Goal: among 10 crystals of space group P4/mmm, find one whose transverse speed of sound is 3.183 km/s within 0.070 km/s. Method: PET-OMat-S calculations in UPET 0.3.1, one candidate after another.

Before choosing, we collect what is already known. Earlier calculations provide the mean nearest-neighbour distance for each candidate:

| candidate | mean nearest-neighbour distance (Å) |
|---|---|
| NbGaNi2 | 2.557 |
| HgSnTeS | 2.834 |
| Lu2Ga8Cu | 2.761 |
| BaSrZr2O6 | 2.266 |
| MnFe3Co2 | 2.450 |
| CsYSn2O6 | 2.217 |
| KPd2As2 | 2.739 |
| GaSnTe2 | 3.094 |
| MgSnS2 | 2.796 |
| TaNbP2 | 2.537 |

Among crystals of space group P4/mmm, a larger mean nearest-neighbour distance mostly goes with a lower transverse speed of sound, as earlier results show. We use this to choose among the candidates. The first candidate is TaNbP2. Its transverse speed of sound comes out as 2.926 km/s. Too low. Following the rule of thumb, we pick MnFe3Co2, with a smaller mean nearest-neighbour distance of 2.450 Å. The result is 3.220 km/s. The result lies within the tolerance around the target, which makes this crystal the answer to the search.